Which biaxial strain in the (0001) plane gives W2Mo2Se7S (P3m1) a mean nearest-neighbour distance of 2.5186 Å, within 0.0008 Å? Runs with GFN1-xTB in tblite settle it. Only -2.4, -1.6, -0.8 and 0 % are available as settings for the runs.

Starting point: 0 %, giving 2.5292 Å. So far the result is too high, and stretching a crystal usually moves its atoms apart. The search therefore moves to -1.6 % and obtains 2.5182 Å. The result is close enough to 2.5186 Å, and the search ends here.